For RbMnSb (P4/nmm), which biaxial strain in the (001) plane brings the minimum direct gap to 0.683 eV, within 0.010 eV? We calculate it with PBEsol, using VASP 6.6.1. Any run has to use one of -1.5, 0, +1.5 and +3 %. Settings in between are not available.

At −1.5 % the result is 0.580 eV. The first run used a setting at the end of the range. Its result was too low. Only settings on one side remain. The next run uses +1.5 %. It gives 0.758 eV. Drawing a line through the last two points puts the target near +0.2 %. We take 0 %, the closest option, and get 0.677 eV. So 0 % does it, giving 0.677 eV. In total we needed three runs.

The following table puts the runs described above side by side, in the sequence they were made.

```json
[
  {"strain (%)": -1.5, "minimum direct gap (eV)": 0.580},
  {"strain (%)": 1.5, "minimum direct gap (eV)": 0.758},
  {"strain (%)": 0, "minimum direct gap (eV)": 0.677}
]
```